## Finding a crystal with a chosen minimum direct gap among crystals that contain carbon

The task is to find a crystal with a minimum direct gap of 3.6 eV among 13 crystals that contain carbon. A result within 0.1 eV counts. We run PBE in the unnamed code, one candidate at a time. The table below lists the mean nearest-neighbour distance for each candidate. These values come from earlier calculations.

| candidate | structure | mean nearest-neighbour distance (Å) |
|---|---|---|
| GeSnC14 | P-4m2 | 1.67 |
| SiSnC2 | P6_3mc | 1.97 |
| Si7SnC8 | R3m | 1.90 |
| Ge2CO6 | C222 | 1.55 |
| Cs2PtC2 | P-3m1 | 2.25 |
| Si4SnC5 | P3m1 | 1.91 |
| Si2SnCO8 | Cmmm | 1.69 |
| HfSiC2 | P6_3mc | 1.96 |
| SiGe2Sn3C6 | Cm | 1.99 |
| K2PtC2 | P-3m1 | 2.13 |
| Zr2Si3C5 | P3m1 | 1.97 |
| CdCO3 | R-3c | 1.50 |
| ZrSiC2 | P6_3mc | 1.96 |

We can use a trend seen in crystals that contain carbon. Those with a larger mean nearest-neighbour distance mostly have a smaller minimum direct gap.

1. Candidate one is K2PtC2, with a result of 1.0 eV.
2. Since the value is too low, a crystal with a smaller mean nearest-neighbour distance is chosen next. This is CdCO3, with 1.50 Å, and it gives 3.6 eV.

This crystal is the one we were looking for.